**Uniaxial stress of AlRu (CsCl type) as a function of strain along [110] under uniaxial stress**

Goal of this search: a uniaxial stress of 3.0 GPa for AlRu (CsCl type), with a tolerance of 0.7 GPa. The setting varied is strain along [110] under uniaxial stress. Calculations use PET-MAD-S 1.6 in UPET 0.3.1. We may pick from -2.4, -1.2, +1.2 and +2.4 %. No other setting can be run.

The search begins at −1.2 %, with a result of −3.6 GPa. Our value is too low. Because more stretching needs more tensile stress, the search moves toward +2.4 %. That run gives 6.5 GPa. Next comes a linear estimate. The last two runs point to about +1.2 %. At +1.2 %, the closest setting, the result is 3.3 GPa. It meets the tolerance. In total the search took three runs.